This section describes a search among 10 crystals that contain boron for one whose elastic constant C33 equals 217.1 GPa, within 10.0 GPa. Each candidate is calculated individually with PET-MAD-S 1.6 in UPET 0.3.1. The table below lists the previously calculated formation energy for each of the candidates.

| candidate | structure | formation energy (eV/atom) |
|---|---|---|
| Al2GaB2P5 | R3m | -0.3278 |
| B4SbAs2P | R3m | -0.0198 |
| AlB2AsP2 | P3m1 | -0.2534 |
| InBSb2 | P3m1 | 0.3433 |
| TiNbB | P3m1 | -0.3200 |
| B6P5N | P31m | -0.4306 |
| Al2InBSb4 | P3m1 | 0.0677 |
| LaB5C | P4mm | -0.4245 |
| AlGaBN3 | P3m1 | -0.8959 |
| In4B3P7 | R3m | 0.0245 |

In earlier results for crystals that contain boron, those with a higher formation energy have mostly shown a lower elastic constant C33. The search makes use of this relation when selecting candidates. LaB5C is taken as the first candidate. The calculated elastic constant C33 is 442.8 GPa. Being above the target, this result points to a crystal with a higher formation energy. Al2InBSb4, whose formation energy is 0.0677 eV/atom, gives 128.9 GPa. On a linear estimate from the last two results, the target corresponds to a formation energy of about -0.0706 eV/atom. The candidate nearest to this is B4SbAs2P, at -0.0198 eV/atom, and the calculation gives 330.0 GPa. The straight line through the two latest results reaches the target at a formation energy near 0.0293 eV/atom. In4B3P7, whose formation energy of 0.0245 eV/atom is the closest among those left, gives 222.4 GPa. With this result the search is complete after four runs. The crystal matches 217.1 GPa within the tolerance.